**Searching crystals that contain tin for a target maximum instantaneous d-shell moment**

Among 12 crystals that contain tin, we want one whose maximum instantaneous d-shell moment is 0.978 μB, within 0.100 μB. The maximum instantaneous d-shell moment is calculated for each candidate in turn, with PBEsol+DMFT in w2dynamics. Before these calculations, the structures were relaxed with a different method, PBEsol. The DMFT results are for the paramagnetic state at 600 K.

For each candidate, the maximum lasting d-shell moment from earlier calculations is listed below.

```
candidate	max. lasting moment of a d shell (μB)
Mn5CoSn6 (Immm)	2.4
Sc2CoSn (P4/mmm)	0.4
Mn3Sn (P6_3/mmc)	2.0
MnNi6Sn (P4/mmm)	3.4
Mn3Ge2Sn (P6/mmm)	1.8
MnCu4Sn (R3m)	3.7
FeSn (P6/mmm)	1.4
MnAg4Sn (R3m)	4.0
NiAu2Sn (P4/mmm)	0.1
MnCoSn2 (Imm2)	2.7
FeSnPb (Ima2)	1.6
NiPt2Sn (P4/mmm)	0.2
```

Among crystals that contain tin, those with a larger maximum lasting d-shell moment mostly have a larger maximum instantaneous d-shell moment as well, judging by earlier results. That shapes which candidate we try. First up is FeSnPb, with a maximum instantaneous d-shell moment of 2.199 μB. Since the value is too high, we try NiAu2Sn, which has a smaller maximum lasting d-shell moment of 0.1 μB. Result: 0.965 μB. This crystal fits the requirement, which wraps up the search after two runs.